The pressure required for the Fermi velocity of InAg3 (Cu3Au type) to reach 12.73 ×10⁵ m/s, within a tolerance of 0.03 ×10⁵ m/s, is located by a series of rev-vdW-DF2 runs in CP2K. Structural relaxation was performed separately, using PBEsol, before the properties were computed. Only the settings 0, 2.5, 5 and 7.5 GPa were accessible to the calculations.

The first run, at 0 GPa, gives 12.34 ×10⁵ m/s. The value from the first run at an extreme setting was found to be too low, which left settings on one side only. 2.5 GPa was taken next and gave 12.53 ×10⁵ m/s. Linear estimation based on the last two runs gives a setting of about 5.1 GPa. The run at 5 GPa, the closest available, results in 12.71 ×10⁵ m/s. The search is concluded at 5 GPa, where 12.71 ×10⁵ m/s meets the target. Three runs were performed in total.

A complete list of the runs, in order of execution, is provided in the following table.

| pressure (GPa) | mean Fermi velocity (×10⁵ m/s) |
|---|---|
| 0 | 12.34 |
| 2.5 | 12.53 |
| 5 | 12.71 |